The question here is which of 9 crystals of space group P2 has a transverse speed of sound of 0.993 km/s, within 0.080 km/s. The transverse speed of sound is calculated one candidate at a time with PET-OMAD-S in UPET 0.3.1. The following table lists the candidates together with their known mean atomic mass.

| candidate | mean atomic mass (u) |
|---|---|
| Zr3WSi5Ge3 | 67.99 |
| Ta3Mo3C4N2 | 75.56 |
| In7Cu2Ag2Au | 111.96 |
| ZnCdW2O8 | 56.12 |
| TiVWSi6 | 50.13 |
| Hf3WSi5Ge3 | 89.80 |
| TaAl2PO8 | 32.82 |
| Ti3WSi5Ge3 | 57.15 |
| ZrTiTaSi6 | 54.28 |

The choice of candidates is guided by earlier results for crystals of space group P2, in which a higher mean atomic mass mostly came with a lower transverse speed of sound.

The first candidate is Zr3WSi5Ge3, and its transverse speed of sound comes out as 3.653 km/s.

Since the value is too high, the next candidate is In7Cu2Ag2Au, with a higher mean atomic mass of 111.96 u. Its result is 1.007 km/s.

After two runs, In7Cu2Ag2Au gives 1.007 km/s and satisfies the target of 0.993 km/s.